The aim is to find the pressure at which ZnS (wurtzite) has a transverse speed of sound of 2.75 km/s (within 0.02 km/s), using PBEsol calculations carried out with Quantum ESPRESSO. Only the settings 0, 4, 8 and 16 GPa were accessible in the calculations.

Starting at 0 GPa, the calculation yields 2.83 km/s. At the outermost setting the value already exceeded the target, which leaves settings on one side only. Of these, 4 GPa is run next, with a result of 2.74 km/s.

That is close enough to 2.75 km/s, and the search concludes after two runs. Between the runs, interpolation gives about 3.56 GPa as the setting for exactly 2.75 km/s.